Aim: find the biaxial strain in the (100) plane at which SiGeSn2 (Pmm2) has a volume per atom of 27.764 Å³, within 0.060 Å³, using PBEsol in VASP. Settings are limited to -0.75, 0, +0.75 and +1.5 %.

First run at +0.75 %: 27.882 Å³. Stretching a crystal usually gives it more volume. With the current value too high, the next setting is -0.75 %, which yields 27.328 Å³.

Since the results at -0.75 % and +0.75 % bracket the target, 0 % is tried next and gives 27.597 Å³. The target of 27.764 Å³ falls between the results for 0 % and +0.75 %, and neither is close enough. The best available is +0.75 %, with 27.882 Å³. Interpolating linearly between the two gives about +0.44 %.